A shear modulus of 48 GPa, with a tolerance of 5 GPa, is to be found among 14 crystals of space group R3m. Each candidate is calculated separately with PBEsol in the unnamed code.

The following table lists the previously calculated mean nearest-neighbour distance of each candidate.

```
candidate   mean nearest-neighbour distance (Å)
MoGeC2                                    1.986
MgZn4O5                                   1.969
Ga4CdBi4S                                 2.637
GeSe                                      2.662
TaVWC2                                    2.104
GaHgSbTe                                  2.677
Si3GeSnC3                                 1.955
ScIn3N4                                   2.129
B5SbAs3P                                  2.047
Si8GeSnC10                                1.896
Si3Ge4Pb                                  2.433
Al2BiP                                    2.469
Hg2TeSe                                   2.695
Zn5Hg2Te6S                                2.603
```

Earlier results for crystals of space group R3m indicate that those with a larger mean nearest-neighbour distance mostly have a lower shear modulus, and the choice was guided by this.

A first calculation for Si3GeSnC3 yields 57 GPa.

To bring the result down, MoGeC2 was tried, having a larger mean nearest-neighbour distance of 1.986 Å. It gives 83 GPa.

Against expectation from mean nearest-neighbour distance, the result for MoGeC2 is further off. Thus mean nearest-neighbour distance is not all that counts, and the search proceeds. As the result is above the target, ScIn3N4 was chosen next for its larger mean nearest-neighbour distance (2.129 Å). This gives 49 GPa.

This crystal meets the tolerance and is the one that was looked for.